Which of the crystals that contain barium has the wanted minimum direct gap

The target was a minimum direct gap of 1.9 eV, within 0.1 eV, and the candidates were 12 crystals that contain barium. I calculated them one at a time with BLYP in VASP. The structures were not relaxed in these runs, as that had already been done with PBEsol.

Here is the mean atomic mass for each candidate, which was known beforehand.

```
candidate	mean atomic mass (u)
BaIF (P4/nmm)	94.4
BaSrTi2O6 (Fm-3m)	41.7
Ba2YTaF12 (C222)	48.3
Ba2ZrTiO6 (P4mm)	51.0
BaSrZr2O6 (R3m)	50.3
BaSrO2 (R-3m)	64.2
Ba8As4H2O (I4/mmm)	94.4
Ba8Bi4H2O (I4/mmm)	130.2
BaTeO3 (P2_1/m)	62.6
Ba2ZrPbO6 (P4/mmm)	66.9
Ba8Sb4H2O (I4/mmm)	106.9
Ba8P4H2O (I4/mmm)	82.7
```

For crystals that contain barium, a higher mean atomic mass had mostly gone with a smaller minimum direct gap in earlier results. I chose candidates with that in mind.

1. The search began with BaTeO3, for which I got 2.8 eV.
2. Too high, so I moved to a higher mean atomic mass and tried Ba8P4H2O, whose mean atomic mass is 82.7 u. The result was 0.7 eV.
3. From a linear estimate based on the last two results, the target corresponded to a mean atomic mass of roughly 71.2 u. The closest remaining candidate was Ba2ZrPbO6, at 66.9 u, which gave 1.9 eV.

With this crystal inside the tolerance, the search was complete after three runs.